## Searching crystals of space group Cmmm that contain oxygen for a given minimum direct gap

Among 15 crystals of space group Cmmm that contain oxygen, I looked for one with a minimum direct gap of 1.23 eV, give or take 0.08 eV. Each candidate was calculated separately with PBE in CP2K 2026.2.

The table below lists the formation energy of each candidate, as known from earlier calculations.

| candidate | formation energy (eV/atom) |
|---|---|
| TiSi3O8 | -2.606 |
| HfTiO4 | -3.273 |
| HfTiGe2O8 | -2.366 |
| KLiTa2O6 | -2.699 |
| La2LuAl3O9 | -3.175 |
| Hf3GeO8 | -3.024 |
| NbGaO4 | -2.239 |
| ScTaO4 | -3.204 |
| Pb2Br2O | -0.909 |
| Ba2Br2O | -2.330 |
| YTaO4 | -3.179 |
| BaCa2Ti3O9 | -3.088 |
| TiGe2SnO8 | -1.818 |
| Hf3SiO8 | -3.244 |
| Al2TeO6 | -1.951 |

For crystals of space group Cmmm that contain oxygen, earlier results suggest that those with a higher formation energy mostly have a smaller minimum direct gap. That helps narrow down which candidate to try.

Starting with ScTaO4, the calculated minimum direct gap is 2.65 eV. Too high. Moving to a higher formation energy, the next candidate is Al2TeO6 (-1.951 eV/atom), which gives 0.38 eV. A straight line through the last two results puts the target at a formation energy of about -2.420 eV/atom. Of the candidates left, HfTiGe2O8 is closest (-2.366 eV/atom), and it gives 1.25 eV. HfTiGe2O8 meets the target with 1.25 eV, against 1.23 eV, after three runs.